The question addressed was which of 11 crystals that contain lanthanum attains a maximum zone-centre phonon frequency without LO shift of 354 cm⁻¹, within 20 cm⁻¹. The maximum zone-centre phonon frequency without LO shift was calculated successively for single candidates, using PBEsol with the unnamed plane-wave code.

The table below gives the bulk modulus of each candidate, as obtained in earlier calculations.

| candidate | structure | bulk modulus (GPa) |
|---|---|---|
| La2SiGe | Amm2 | 69.5 |
| La3ScO | Pm-3m | 61.8 |
| LaScSe3 | Pnma | 65.5 |
| LaWO4 | Cmmm | 173.3 |
| LaCe2O3 | P-3m1 | 155.2 |
| La3InO | Pm-3m | 73.4 |
| La2O3 | P-3m1 | 123.5 |
| LaVMo2 | P2/m | 86.9 |
| Ca2LaRuO6 | R-3 | 127.6 |
| CsLaS2 | R-3m | 40.3 |
| LaYAl2O6 | P-3m1 | 168.1 |

In earlier results for crystals that contain lanthanum, candidates with a higher bulk modulus mostly showed a higher maximum zone-centre phonon frequency without LO shift as well. The search is directed accordingly.

1. For CsLaS2, calculated first, the result was 238 cm⁻¹.
2. The value falls short of the target. Accordingly, LaScSe3, whose bulk modulus is higher at 65.5 GPa, was calculated next and yielded 271 cm⁻¹.
3. A linear estimate from the last two results indicated a bulk modulus of about 128.9 GPa. The nearest remaining candidate, Ca2LaRuO6 (127.6 GPa), yielded 695 cm⁻¹.
4. Drawing a straight line through the previous two results pointed to a bulk modulus of about 77.7 GPa. Among those left, La3InO (73.4 GPa) was closest. Its result was 353 cm⁻¹.

This crystal meets the tolerance and is recorded as the result of the search, which required four runs.